Selection among crystals that contain hafnium by mean nearest-neighbour distance

Among 16 crystals that contain hafnium, which one has a mean nearest-neighbour distance of 2.26 Å, to within 0.02 Å? Candidates are calculated one after the other with LDA in SIESTA 5.4.2.

For all candidates, the mean atomic mass is available in advance. The values are as follows.

| candidate | structure | mean atomic mass (u) |
|---|---|---|
| HfIr2WO8 | Pmmm | 72.90 |
| Zr2HfTiN4 | Pmm2 | 58.10 |
| HfTaN2 | P-6m2 | 96.86 |
| Hf2Ti2NbN5 | R3m | 61.57 |
| HfCu2SnO4 | Cm | 61.04 |
| HfPtS4 | C2/m | 83.64 |
| Hf2Ti2MoN5 | R3m | 61.87 |
| ZrHfO4 | Pc | 55.62 |
| HfTiSi3Ge | C2 | 63.87 |
| Hf3TiS8 | Cmmm | 69.98 |
| ZrHfO4 | I-4m2 | 55.62 |
| HfSn2O6 | I4/mmm | 56.88 |
| ZrHfTa2Si2 | Fmm2 | 114.63 |
| HfTiN2Cl2 | Pmm2 | 54.21 |
| ZrHfO4 | P2_1/m | 55.62 |
| Hf2InC | R3m | 120.95 |

Previous calculations on crystals that contain hafnium show a tendency for the mean nearest-neighbour distance to be larger when the mean atomic mass is higher. This tendency informs the choice of the next candidate.

For ZrHfTa2Si2, the first crystal considered, the calculation gives 2.63 Å. Being above the target, this result points to a crystal with a lower mean atomic mass. HfIr2WO8, whose mean atomic mass is 72.90 u, gives 1.97 Å. Fitting a straight line to the last two points gives a mean atomic mass of roughly 91.24 u for the target. Among the candidates left, HfTaN2, with 96.86 u, is closest. Its result is 2.19 Å. No candidate remains to be evaluated within the expected interval. The results obtained and the selection rule place the mean atomic mass of the wanted crystal between 96.86 u and 114.63 u, and no untried candidate lies there. The nearest value found was 2.19 Å, for HfTaN2.